Searching crystals that contain sulfur for a target longitudinal speed of sound

Among 12 crystals that contain sulfur, we look for one whose longitudinal speed of sound equals 3.72 km/s to within 0.08 km/s. The longitudinal speed of sound is calculated with MACE-MPA-0 in MACE, one candidate after another.

The following table summarises the volume per atom for all candidates, as obtained in earlier calculations.

\begin{tabular}{lrr}
\hline
candidate & structure & volume per atom (Å³) \\
\hline
CdPbS2 & P4/mmm & 24.058 \\
AlGaS3 & R-3 & 18.264 \\
Be3HgSeS3 & P3m1 & 18.010 \\
Mg4CdS5 & R3m & 23.803 \\
Mg4HgSe2S3 & R3m & 25.569 \\
Sr2TiOsS6 & I4/m & 20.964 \\
AlInS3 & R3c & 19.844 \\
Ta2S5 & C2/m & 30.544 \\
Zn4TeSe2S & Pm & 24.199 \\
Rb2LaLuS4 & C2/m & 28.781 \\
CsReS4 & I4\_1/amd & 34.478 \\
Cd7Se2S5 & R3m & 27.377 \\
\hline
\end{tabular}

Since earlier results for crystals that contain sulfur mostly pair a larger volume per atom with a lower longitudinal speed of sound, we can use the volume per atom to steer the search among these candidates.

The search opens with Sr2TiOsS6, whose calculated longitudinal speed of sound is 4.88 km/s.

This is too high, so a crystal with a larger volume per atom is chosen next: Cd7Se2S5, with a volume per atom of 27.377 Å³. It gives 3.70 km/s.

The result lies close enough to the target of 3.72 km/s, and this crystal is therefore the one sought.